On the shear strain between [0001] and [1-100] required for a given mean nearest-neighbour distance of LiAlO2 (R-3m)

The aim is to find the shear strain between [0001] and [1-100] at which the mean nearest-neighbour distance of LiAlO2 (R-3m) equals 1.9586 Å, within a tolerance of 0.0010 Å. The calculations use PBE+D3 in CP2K 2026.2. The set of settings at which calculations were possible is limited to 0, +1.12, +2.25 and +3.38 %.

Calculated at +3.38 %, the value is 1.9388 Å. A value that is too low at an extreme setting leaves only one direction open. Accordingly, +2.25 % was examined next, and it gave 1.9451 Å. A straight line through the last two results reaches the target at about -0.2 %. The nearest available setting is 0 %, which gives 1.9580 Å. Since this agrees with the target of 1.9586 Å to within the tolerance, the search concludes after three runs.